The question is which of 9 crystals of space group C2/m has a formation energy of -0.585 eV/atom, within 0.070 eV/atom. I calculated the formation energy with SevenNet-l3i5 in SevenNet, one candidate at a time.

Here are the candidates with their known mean atomic mass:

| candidate | mean atomic mass (u) |
|---|---|
| Ta2NbC3 | 81.81 |
| NiPt2Ir2 | 166.66 |
| Li3La2YO6 | 40.30 |
| HfRuSn2O6 | 61.30 |
| Zr4HfN5 | 61.34 |
| Y3InN4 | 54.70 |
| HfSn3O8 | 55.22 |
| MgZn2SnO4 | 42.22 |
| NiCuPd2Sn4 | 101.24 |

For crystals of space group C2/m, earlier results suggest that those with a higher mean atomic mass mostly have a higher formation energy too. That helps narrow down which candidate to try.

1. I started with MgZn2SnO4, which gives -1.450 eV/atom.
2. That's too low, so next is a crystal with a higher mean atomic mass: Ta2NbC3, at 81.81 u. It gives -0.598 eV/atom.

This one meets the target of -0.585 eV/atom, so the search ends here after two runs.